# Search among crystals that contain rhodium for a target formation energy

The task is to pick out, from 14 crystals that contain rhodium, a crystal whose formation energy is -0.716 eV/atom within 0.040 eV/atom. Candidates are run one after another with PET-OMAD-S in UPET. The table gives the mean atomic mass of every candidate, already known before the search.

```
candidate    structure  mean atomic mass (u)
Sc3RhRu2         P-3m1                  73.3
Rh3Se8             R-3                  85.5
Ti2Zn5Rh        I4/mmm                  65.7
HgRhPb4           I422                 188.7
LiCuRhBi         F-43m                  95.6
CaRh2Si2        I4/mmm                  60.4
CaRh2Ge2        I4/mmm                  78.2
CuRh              Pmmn                  83.2
CuRh3            P-6m2                  93.1
Ag3Rh       Cu3Au type                 106.6
AlCuRh2         P4/mmm                  74.1
Ga3Rh       Cu3Au type                  78.0
PtRhMo6           Pm-3                 109.2
Na4HgRh2Si         R3m                  65.8
```

For crystals that contain rhodium, a higher mean atomic mass has mostly gone with a higher formation energy in earlier results. This guides the choice here. The first crystal calculated is LiCuRhBi, giving -0.079 eV/atom. Result above target. Next candidate CaRh2Si2, whose mean atomic mass of 60.4 u is lower. It gives -1.022 eV/atom. The last two results, joined by a straight line, meet the target at a mean atomic mass of about 71.8 u. Of the remaining crystals, Sc3RhRu2 (73.3 u) is closest. It gives -0.699 eV/atom. This is the crystal sought (target -0.716 eV/atom). Search stopped after three runs.